## Picking a crystal by its density among crystals that contain germanium

Take 12 crystals that contain germanium. We're looking for a density of 5.59 g/cm³, to within 0.30 g/cm³. We compute one candidate at a time, with PBE in CP2K 2026.2. Here's the mean atomic mass of each candidate. That part is known already.

| candidate | mean atomic mass (u) |
|---|---|
| Ni4SiGe3 (Pm) | 60 |
| HfGe2Sn (R3m) | 111 |
| SiGeO4 (P2) | 27 |
| WSiGe (C2/m) | 95 |
| Hf4Co7Ge6 (Im-3m) | 92 |
| TiPd2PtGe2 (P2/m) | 100 |
| Si5Ge3 (Cm) | 45 |
| Ge2SiN4 (Pm) | 33 |
| Hf3Ge3N8 (Imm2) | 62 |
| CoIrGe2 (P2_1) | 99 |
| Ge2SeS (R-3m) | 64 |
| ZrSiGe2 (P3m1) | 66 |

Earlier results for crystals that contain germanium show a pattern. Those with a higher mean atomic mass mostly have a higher density. We use that to pick the next candidate.

Start with Hf3Ge3N8. It comes out at 8.39 g/cm³. Above target. Next is SiGeO4, whose mean atomic mass is lower, at 27 u. We get 3.37 g/cm³. From the last two points, a straight line gives a mean atomic mass of roughly 42 u. Si5Ge3 is closest among the rest, at 45 u. We get 3.44 g/cm³. Too low. So next we want a higher mean atomic mass. That's Ni4SiGe3, at 60 u. It gives 7.37 g/cm³. So the search ends without a match. From what we have seen, and from the rule we used, the right crystal would have its mean atomic mass between 45 u and 60 u. No remaining candidate has that. The closest was Ni4SiGe3, with 7.37 g/cm³.